Which of the crystals that contain carbon comes closest to the wanted basal-plane phonon-limited resistivity at 300 K

The goal is a crystal with a basal-plane phonon-limited resistivity at 300 K of 27.8 μΩ cm, within 1.0 μΩ cm, from among 12 crystals that contain carbon. Each candidate is computed separately using PBEsol in the unnamed code. Values of the Fermi velocity from earlier calculations are given below for all candidates.

```
candidate,structure,mean Fermi velocity (×10⁵ m/s)
ZrVC2,R-3m,4.1
Hf2CO,P-3m1,4.1
WMoC,R3m,5.9
ZrMoC2,P-6m2,4.3
VMoC,P3m1,4.7
ZrNbCN,P3m1,4.9
AlWC2,P-6m2,7.9
HfNbC2,R-3m,6.5
ZrHfC2,R-3m,5.8
TiVC2,R-3m,4.2
Zr2CN,P-3m1,4.9
V2GeC,R3m,3.2
```

Previous results for crystals that contain carbon relate the two properties. Those with a higher Fermi velocity mostly have a lower basal-plane phonon-limited resistivity at 300 K, and this directs the choice.

The first candidate is WMoC. Its basal-plane phonon-limited resistivity at 300 K comes out as 10.7 μΩ cm.

To raise the value, a candidate with a lower Fermi velocity is taken: ZrMoC2, at 4.3 ×10⁵ m/s. The result is 37.4 μΩ cm.

To bring the value down, a candidate with a higher Fermi velocity is taken: ZrNbCN, at 4.9 ×10⁵ m/s. The result is 27.9 μΩ cm.

This is the crystal sought. The search ends after three runs.